## Looking for the biaxial strain in the (0001) plane that gives Al3B3SbP2N3 (P31m) the wanted minimum direct gap

We want the minimum direct gap of Al3B3SbP2N3 (P31m) at 1.25 eV, within 0.01 eV, and need the biaxial strain in the (0001) plane that gets us there. Method: HSE06, program: VASP 6.6.1. The available settings are limited to -0.75, 0, +0.75 and +1.5 %, and the answer must be sought among these.

The first run, at 0 %, gives 1.33 eV. Too high so far. To see which direction helps, a second run at +0.75 %: 1.29 eV. From a straight line through the two latest results, the target should be near +1.50 %. At +1.5 %, the closest option, the result is 1.25 eV. Close enough to 1.25 eV, so we're done.